Which of the crystals that contain indium has the wanted volume per atom

Which of 15 crystals that contain indium has a volume per atom of 10.99 Å³, within 0.80 Å³? The volume per atom is calculated with PBE in VASP, one candidate at a time. Each candidate comes with a known mean atomic mass:

| candidate | mean atomic mass (u) |
|---|---|
| Y2InPdSn4 (P4/mmm) | 109.24 |
| Cs2RbInF6 (Fm-3m) | 58.01 |
| GaIn3Te4 (I422) | 115.57 |
| InNi2Sb (P2_1) | 88.49 |
| Pr4Ga6In6Co (Im-3m) | 101.75 |
| Sc2AlInN4 (I-4m2) | 35.97 |
| Mn5In4Ni10Sb (R-3m) | 72.13 |
| Al2Ga2InSb5 (Cm) | 91.70 |
| AlIn4Sb2As3 (C2) | 95.45 |
| Cr5In4Co10Bi (R-3m) | 75.88 |
| InGeSbTe4 (I-4m2) | 117.09 |
| InBSbN (R3m) | 65.35 |
| InCuO2 (P4mm) | 52.59 |
| ScIn2BN4 (Pm) | 42.68 |
| AlGaIn2O6 (R3) | 42.23 |

Among crystals that contain indium, a higher mean atomic mass usually goes with a larger volume per atom. The search uses this as a guide. We start with Cs2RbInF6. The calculation gives 22.37 Å³. That is too high, so the next candidate should have a lower mean atomic mass. The choice is Sc2AlInN4, whose mean atomic mass is 35.97 u. It gives 11.29 Å³. That makes this crystal the answer. It took two runs to find it.